### Tuning the mean nearest-neighbour distance of Al2PN (P3m1) through the share of Al replaced by In

At which share of Al replaced by In does Al2PN (P3m1) attain a mean nearest-neighbour distance of 2.26 Å within 0.01 Å? I address this question with PBE in the unnamed plane-wave code. I could only run calculations at 0, 16.7, 66.7, 83.3 and 100 %, so the answer is restricted to these settings.

The initial run at 66.7 % gives a value of 2.14 Å.
This is too low, and a single run does not show which direction to take, so I run a second calculation at 83.3 %. It gives 2.23 Å.
The last step went in the right direction but not far enough, so I continue to 100 %. This gives 2.30 Å.
Neither 83.3 % nor 100 % reaches 2.26 Å within the tolerance, although these neighbouring settings enclose it. I therefore report 83.3 %, whose result of 2.23 Å is the closest. From a linear interpolation between the two results, the target would be met at about 90 %.